The task is to find which of 13 crystals of space group Cm has a minimum direct gap of 2.7 eV, within 0.1 eV. The minimum direct gap is calculated for one candidate at a time, with revTPSS in VASP 6.6.1. A prior relaxation with PBEsol provided the structures for these calculations.

The following table gives the mean atomic mass of each candidate, known beforehand.

```
candidate   mean atomic mass (u)
Y3AlO6                      39.0
ScGa2In3N6                  51.1
Ga2SiGeO7                   32.0
RbGeI2Br                    98.4
Sc2SiGeO7                   27.5
In2SiGeO7                   40.2
Ga2AsN                      57.1
AlGa3In2N6                  45.8
AlGa3O6                     33.2
YSc2InN4                    43.7
Ga5SbAs4                    77.0
GaIn2Sb3N6                  62.4
Zn2SeS                      60.4
```

Among crystals of space group Cm, a higher mean atomic mass mostly goes with a smaller minimum direct gap. The search uses this to pick candidates.

1. GaIn2Sb3N6 is calculated first. It gives 0.9 eV.
2. The value is below the target. The next candidate should have a lower mean atomic mass. Y3AlO6 has 39.0 u, and it gives 4.1 eV.
3. A linear estimate gives about 49.2 u for the mean atomic mass. Among the remaining crystals, ScGa2In3N6 at 51.1 u is nearest. It gives 0.7 eV.
4. A straight line through the last two results puts the target at a mean atomic mass of about 44.0 u. Among the remaining candidates, YSc2InN4 comes nearest, at 43.7 u. It gives 0.7 eV.
5. This result is too low. A crystal with a lower mean atomic mass is therefore next. This is In2SiGeO7, with a mean atomic mass of 40.2 u. It gives 2.7 eV.

The result matches the target of 2.7 eV within the tolerance. The search ends with this crystal.